### Which of the crystals that contain nitrogen meets the effective hole mass requirement

Goal: pick, from 12 crystals that contain nitrogen, a crystal with an effective hole mass of 0.60 mₑ within 0.02 mₑ. The effective hole mass comes from r2SCAN runs in VASP, one candidate at a time. We already know the band gap of each candidate from earlier calculations, listed here.

| candidate | structure | band gap (eV) |
|---|---|---|
| Sc3Al2BN6 | Amm2 | 1.216 |
| CaCN2 | R-3m | 3.992 |
| Sc3Al2InN6 | P1 | 1.855 |
| YSc2AlN4 | P4/mmm | 0.603 |
| YSc2N3 | P2/m | 0.395 |
| Zr3Hf3S2N6O | Cm | 1.572 |
| Si3CN4 | Pm | 1.309 |
| In6P5N | P31m | 0.350 |
| GaInN2 | Pmc2_1 | 0.844 |
| Hf5SiN8 | F-43m | 1.476 |
| YAl4N5 | I4/mmm | 1.171 |
| GaIn4B3N8 | P3m1 | 0.398 |

Earlier results show a trend within crystals that contain nitrogen. A larger band gap mostly comes with a larger effective hole mass, which points to the next candidate. The first calculation, for YSc2N3, returns an effective hole mass of 0.35 mₑ. That is too low, so the next candidate has a larger band gap: Zr3Hf3S2N6O, at 1.572 eV. It gives 0.63 mₑ. The straight line through the two latest results hits the target near a band gap of 1.446 eV. Hf5SiN8, at 1.476 eV, is the nearest remaining choice and returns 0.73 mₑ. Contrary to the guiding rule, Hf5SiN8 lands further from the target. The band gap does not decide the outcome alone, and we go on. To bring the value down, we pick a crystal with a smaller band gap, YSc2AlN4 at 0.603 eV. It gives 0.37 mₑ. The linear estimate from the last two results points to a band gap near 1.161 eV. We take YAl4N5 (1.171 eV), the nearest of those left, and get 0.33 mₑ. The result for YAl4N5 moves away from the target, against the rule of thumb, so band gap is not the only factor. The search continues. To raise the value, we pick a crystal with a larger band gap, Si3CN4 at 1.309 eV. It gives 0.61 mₑ. This crystal satisfies the target of 0.60 mₑ within the tolerance, and the search closes after six runs.